Which of 12 crystals that contain cadmium has a minimum direct gap of 5.413 eV, within 0.100 eV? The minimum direct gap is calculated with PBE0@PBE in GPAW 26.7.0, one candidate at a time. Before these calculations, all structures had been relaxed with PBEsol.

Already available for each candidate is its mean atomic mass, as follows.

| candidate | structure | mean atomic mass (u) |
|---|---|---|
| Cd3HgSeS3 | P3m1 | 89.12 |
| Na2CdSnSe4 | C2/m | 74.12 |
| RbYCdAs2 | Cmc2_1 | 87.33 |
| Cd2TeSe | R3m | 107.85 |
| MgAlGa3CdO8 | R3m | 35.78 |
| CdSb2O6 | P-31m | 50.21 |
| MgCdSn2O4 | Pm | 54.77 |
| Cd6TeSe5 | R3 | 99.74 |
| CdSnO3 | Pnma | 55.82 |
| CdSO4 | Pmn2_1 | 34.74 |
| Zn3CdSe4 | Pm | 78.05 |
| CsCdN3O6 | R3 | 34.85 |

The choice rests on earlier results for crystals that contain cadmium, in which a higher mean atomic mass mostly comes with a smaller minimum direct gap.

First up is MgCdSn2O4, with a result of 2.413 eV. The value falls short, so the next candidate has a lower mean atomic mass: CdSO4 (34.74 u), giving 6.286 eV. By a straight line through the last two results, the target lies at a mean atomic mass of roughly 39.25 u. Next is MgAlGa3CdO8 (35.78 u), with a result of 4.904 eV. Too low, so the search moves to a lower mean atomic mass. CsCdN3O6, at 34.85 u, gives 4.949 eV. Going by the results so far and the rule that guided the search, the wanted crystal should have a mean atomic mass between 34.74 u and 34.85 u. None of the untried candidates lies in that range, so the search ends here. The closest result came from CsCdN3O6, with 4.949 eV.